### Finding the biaxial strain in the (0001) plane at which WSeS (P-3m1) reaches a target in-plane stress

We sought the biaxial strain in the (0001) plane at which the in-plane stress of WSeS (P-3m1) reaches 4.25 GPa, within 0.50 GPa, using PET-OMat-S+D3(BJ) calculations in UPET. Only the settings -2.4, -1.2, +1.2 and +2.4 % are accessible in the present set of runs.

Our initial setting of -1.2 % gives -3.11 GPa. At this stage the result was too low. It is known that more stretching needs more tensile stress, so +2.4 % was chosen next, giving 5.60 GPa. With the target bracketed by -1.2 % and +2.4 %, a run at the intermediate setting +1.2 % yields 2.89 GPa. No setting reached the target of 4.25 GPa. The neighbouring settings +1.2 % and +2.4 % bracket it, but neither result lies within the tolerance. The closest is +2.4 %, with 5.60 GPa, and linear interpolation between the two results places the target at about +1.8 %.